Screening crystals of space group R3m that contain arsenic for a wanted density

Task: find which of 14 crystals of space group R3m that contain arsenic has a density of 4.6 g/cm³ within 0.1 g/cm³, calculating the density with MACE-MPA-0 in MACE for one candidate at a time. The mean atomic mass, already known, is listed for each candidate:

```json
[
  {"candidate": "Al6GaAs6P", "mean atomic mass (u)": 51},
  {"candidate": "Al5AsP3N", "mean atomic mass (u)": 32},
  {"candidate": "Ga5Sb2As3", "mean atomic mass (u)": 82},
  {"candidate": "CoAuSi2As2", "mean atomic mass (u)": 77},
  {"candidate": "Al4SbAs2N", "mean atomic mass (u)": 49},
  {"candidate": "ScBAsP", "mean atomic mass (u)": 40},
  {"candidate": "AlIn4As2P3", "mean atomic mass (u)": 73},
  {"candidate": "Al3Ga2As2P3", "mean atomic mass (u)": 46},
  {"candidate": "Al3Ga2Sb4As", "mean atomic mass (u)": 78},
  {"candidate": "AlIn3Sb3As", "mean atomic mass (u)": 101},
  {"candidate": "Al4InSb4As", "mean atomic mass (u)": 78},
  {"candidate": "Al4Ga3As3P4", "mean atomic mass (u)": 48},
  {"candidate": "In2SbAs", "mean atomic mass (u)": 107},
  {"candidate": "InAsO3", "mean atomic mass (u)": 48}
]
```

In earlier results for crystals of space group R3m that contain arsenic, mean atomic masses and densities mostly rise together, a higher mean atomic mass going with a higher density. This guides the choice.

1. Al4Ga3As3P4 comes first and yields 3.6 g/cm³.
2. Too low. Next is AlIn4As2P3, whose mean atomic mass is higher (73 u). Result: 4.6 g/cm³.

The result meets 4.6 g/cm³ within the tolerance, and this crystal is the one looked for.